This section determines the thickness of a film with (110) faces for which RuSi (CsCl type) has a density of states near the Fermi level of 0.49 states/eV per atom, with a tolerance of 0.03 states/eV per atom. The calculations were done with VASP 6.6.1 at the LDA level. All calculations used geometries relaxed beforehand with PBEsol. Runs are limited to 4.1, 8.2, 12.4 and 16.5 Å.

Run 1 at 12.4 Å gives 0.32 states/eV per atom. The value is too low, and the direction of change is not yet known, so a second run is made at 4.1 Å, giving 0.82 states/eV per atom.

The runs at 4.1 Å and 12.4 Å enclose the target. The intermediate setting 8.2 Å gives 0.49 states/eV per atom. This meets the target of 0.49 states/eV per atom within the tolerance, and the search stops here.